# Search over share of Ga replaced by In for a prescribed lattice parameter c of Ga6As5P (Cm)

Using SevenNet with SevenNet-0, we determined which share of Ga replaced by In brings the lattice parameter c of Ga6As5P (Cm) to 7.258 Å, allowing a deviation of 0.030 Å. Runs are available at 0, 16.7, 50, 83.3 and 100 % and at no other settings.

At 0 %, the calculated value is 6.989 Å. Since the first run was made at an extreme setting and the value obtained was too low, the remaining settings all lie on one side. Of these, 16.7 % is the next, and it gives 7.070 Å. A straight line through the last two runs reaches the target at about 55 %. The nearest available setting is 50 %, which gives 7.244 Å. With the target of 7.258 Å now matched within the tolerance, the search ends after three runs.

The following table gives every run mentioned above, in the sequence in which the runs were carried out.

| share replaced (%) | c (Å) |
|---|---|
| 0 | 6.989 |
| 16.7 | 7.070 |
| 50 | 7.244 |